Setting the strain normal to the plane of CdGeP2 (I-42d) by adjusting the biaxial strain in the (001) plane

Here the goal is a strain normal to the plane of -1.119 % for CdGeP2 (I-42d), within 0.100 %, and the setting to vary is biaxial strain in the (001) plane. All runs use PET-OMat-S in UPET 0.3.1. The available runs are at -1, -0.5, +0.5 and +1 %, and computing at any other setting was not possible.

A first run at -1 % yields 1.082 %. Here the physics helps: a crystal that is stretched in a plane usually gets thinner across it. With the current value too high, the search moves to +0.5 %, giving -0.573 %.

From a linear estimate through the last two runs, the target should be near +0.99 %. The closest available setting, +1 %, gives -1.116 %. Close enough: the result is within tolerance, and three runs were needed in total.